To find the biaxial strain in the (0001) plane at which TaN (WC type) has a volume per atom of 9.894 Å³, within 0.040 Å³, a series of PET-MAD-S 1.6 calculations was run in UPET 0.3.1. Runs can be performed at -4.5, -3, -1.5 and 0 %, and at no settings in between.

The first run, at 0 %, gives 10.736 Å³. At this point the result is too high. It is known that stretching a crystal usually gives it more volume. This points the search toward −3 %, where the value is 10.163 Å³. According to a straight line through the previous two runs, the target lies at about −4.4 %. At −4.5 %, the setting closest to this, the calculation gives 9.894 Å³. This is within the tolerance of the target, so the search ends here.